Which of 13 crystals that contain tantalum has a formation energy of -1.319 eV/atom, within 0.100 eV/atom? We calculate the formation energy one candidate at a time with PBE in SIESTA 5.4.2. The volume per atom of each candidate is known from earlier calculations, as listed below.

```
candidate  structure  volume per atom (Å³)
YTaO4          I-4m2                  15.0
Ba2TaGaO6     P4/mmm                  13.8
Ta2NbCrP4       Pmm2                  15.2
Ta2NbCN2        Ima2                  11.8
Zr2Ta2ReW       C2/m                  19.3
TaCu2Ir       P4/mmm                  14.2
Ta4Si3Ge        Cmmm                  16.2
ScTaO4          C2/c                  11.3
TaNbSe5         I4mm                  40.0
TiTaCN           R3m                  10.5
ZrTaN2         P-6m2                  11.4
TaNbV2O8        C222                  12.5
TaWCO           P3m1                  12.9
```

Guided by earlier results, in which crystals that contain tantalum with a larger volume per atom mostly show a higher formation energy, the search proceeds accordingly.

The first candidate, TaCu2Ir, gives -0.050 eV/atom.

The result exceeds the target. Next is TiTaCN, with a smaller volume per atom of 10.5 Å³, which yields -1.259 eV/atom.

The search stops here: this is the crystal sought.